A target formation energy among crystals of four elements

Among 11 crystals of four elements, we look for one with a formation energy of -1.191 eV/atom ± 0.050 eV/atom. Candidates are calculated one by one with PET-OMAD-S+D3(BJ) in UPET 0.3.1. Earlier calculations give the volume per atom of each candidate:

| candidate | volume per atom (Å³) |
|---|---|
| ScAl2BN4 (P-42m) | 9.9 |
| Sc2Al3InN6 (P-3m1) | 9.7 |
| Al3InSb2As2 (Fmm2) | 26.3 |
| Al2Ga3InN6 (Cm) | 11.5 |
| Zn3GaBN4 (Cc) | 12.0 |
| AlIn3As2P2 (P1) | 24.6 |
| Al2GaInN4 (I-42m) | 11.6 |
| Hg4Te2SeS (Aem2) | 29.5 |
| Y2Sc3Al2N7 (R3m) | 10.9 |
| ZrHfSi2Se2 (Imma) | 17.1 |
| Zn3CdSe3S (R3m) | 22.2 |

Earlier calculations on crystals of four elements show volumes per atom and formation energies rising mostly together: a larger volume per atom tends to come with a higher formation energy. The search relies on this.

The first candidate is Zn3GaBN4, with a formation energy of -0.189 eV/atom. Since the value exceeds the target, we pick Sc2Al3InN6, with a smaller volume per atom of 9.7 Å³. Its result is -1.401 eV/atom. Drawing a straight line through the last two points gives a volume per atom of about 10.1 Å³ for the target. ScAl2BN4, with 9.9 Å³, is the nearest remaining candidate and gives -1.229 eV/atom. That matches the target of -1.191 eV/atom, and the search among the crystals stops here.